We search 10 crystals that contain indium for a band gap of 1.28 eV, within 0.07 eV. Each candidate needs its own calculation. These use r2SCAN+D3(BJ) in the unnamed plane-wave code. The table below lists the volume per atom of each candidate from earlier calculations.

```
candidate      structure  volume per atom (Å³)
AlInBiAs             R3m                29.772
In2Se3            Cmc2_1                27.260
InAgO2            P4/mmm                14.308
AgInTe2            I-42d                33.471
InGeTe3            P-31m                31.947
ScGaIn2N4            I-4                14.015
ZnIn2SiO6           I4/m                10.194
ScInCdO4             R3m                13.609
AlGa2In3Se3S3         Cm                25.372
GaInTe2           P6_3mc                33.175
```

The choice is guided by earlier results for crystals that contain indium. In those, the volume per atom and the band gap mostly move in opposite directions. A larger volume per atom therefore points to a smaller band gap.

We begin with InGeTe3, which gives 0.77 eV. We are below the target. Next is In2Se3, with a smaller volume per atom of 27.260 Å³. Its result is 1.02 eV. This is too low. So we pick a crystal with a smaller volume per atom: AlGa2In3Se3S3, with 25.372 Å³. It gives 1.28 eV. This is the crystal we were looking for. The search stops here.